Which isotropic strain gives MoSi2 (I4/mmm) the required volume per atom

r2SCAN calculations in the unnamed code locate the isotropic strain that gives MoSi2 (I4/mmm) a volume per atom of 13.65 Å³, within 0.10 Å³. The available runs cover -5.83, -4.7, -3.12, -0.81, 0 and +0.82 % and no settings in between.

The first run, at 0 %, gives 13.36 Å³. The current result is too low, and a stretched lattice has more volume per atom. The search therefore tries +0.82 % next and obtains 13.69 Å³. That meets the target of 13.65 Å³ within the tolerance, and the search stops. Interpolating between the runs, exactly 13.65 Å³ would occur at about +0.721 %.